This entry documents a search for the pressure at which TiSi (Pnma) attains a volume per atom of 14.38 Å³ (tolerance 0.03 Å³), using PET-OMat-S in UPET 0.3.1. The search is restricted to the computed settings, namely 0, 2, 4 and 6 GPa.

The search begins at 0 GPa, where the result is 14.95 Å³. As pressure lowers the volume per atom, and the value obtained so far was too high, the search continued with 4 GPa. The result was 14.56 Å³. A linear estimate from the last two results places the target near 5.8 GPa. The closest setting, 6 GPa, gives 14.38 Å³. The result is close enough to 14.38 Å³, so no further runs are needed. The search took three runs.